# Which biaxial strain in the (10-10) plane sets the band gap of YScAl2O6 (P-3m1) to a given value

For YScAl2O6 (P-3m1), I searched for the biaxial strain in the (10-10) plane that gives a band gap of 3.88 eV within 0.01 eV, using LDA in CP2K. The input structures are r2SCAN-relaxed. The setting can only take the values -2.4, -1.2, 0, +1.2 and +2.4 %.

A first run at -2.4 % yields 3.98 eV.

Too high at the extreme setting means the remaining settings are all on one side. The next run uses 0 % and returns 3.88 eV.

That is within the tolerance of the target, so the search stops here after two runs.